Search over biaxial strain in the (001) plane for a chosen density of NiAs2 (Pnnm)

At which biaxial strain in the (001) plane does the density of NiAs2 (Pnnm) come to 7.01 g/cm³, within 0.01 g/cm³? This was answered with WC calculations in SIESTA 5.4.2. Runs were possible only at -1.6, -0.8, 0, +0.8 and +1.6 %.

Run 1 was made at 0 % and gave 7.06 g/cm³. The value so far was too high. Since stretching a crystal usually lowers its density, the next run used +0.8 %, which gave 7.01 g/cm³. As this lay within the tolerance, the search stopped here, having used two runs.